We want to find, among 10 crystals that contain aluminium, one with a density of 5.81 g/cm³, give or take 0.20 g/cm³. I calculate the density with PBE in VASP 6.6.1 for one candidate after the other. Here are the candidates with their mean atomic masses, which are known in advance:

```json
[
  {"candidate": "Al12Mo", "structure": "Im-3", "mean atomic mass (u)": 32.29},
  {"candidate": "Ti4Al7Rh", "structure": "Pmmm", "mean atomic mass (u)": 40.27},
  {"candidate": "AlRuW", "structure": "P-62m", "mean atomic mass (u)": 103.96},
  {"candidate": "Al7GaN8", "structure": "P3m1", "mean atomic mass (u)": 23.17},
  {"candidate": "Al2InP2N", "structure": "I-4m2", "mean atomic mass (u)": 40.79},
  {"candidate": "Al2Ni5Pt", "structure": "R-3m", "mean atomic mass (u)": 67.81},
  {"candidate": "La2YAlO6", "structure": "P3m1", "mean atomic mass (u)": 48.97},
  {"candidate": "Ba2NbAlO6", "structure": "Pmm2", "mean atomic mass (u)": 49.05},
  {"candidate": "TaAlN2", "structure": "P-6", "mean atomic mass (u)": 58.99},
  {"candidate": "Ga3AlN4", "structure": "P-43m", "mean atomic mass (u)": 36.52}
]
```

The choice was guided by earlier results for crystals that contain aluminium, where those with a higher mean atomic mass mostly had a higher density.

1. First came Ti4Al7Rh. Its density came out at 4.26 g/cm³.
2. The result lies below the target. The next candidate was La2YAlO6, with a higher mean atomic mass of 48.97 u, and it gave 5.78 g/cm³.

Since that is close enough to 5.81 g/cm³, this crystal is the one the search was meant to find, and the search ends after two runs.